Using PBEsol in Quantum ESPRESSO 7.5, I searched for the share of O replaced by F at which the maximum gap near the Fermi level of MgO (rock salt) equals 3.625 eV, within a tolerance of 0.050 eV. Runs are possible only at the following settings: 0, 3.7, 6.25 and 12.5 %.

I began at 0 %, which gave 4.645 eV. With the extreme setting of the first run giving too high a result, every remaining candidate lay on a single side of it. Of these, 6.25 % was tried next, and the calculation returned 4.081 eV.

Drawing a straight line through the last two results, one arrives at about 11.3 %. The closest setting available is 12.5 %, and it gave 3.600 eV. With this result the target is met within the tolerance, after three runs.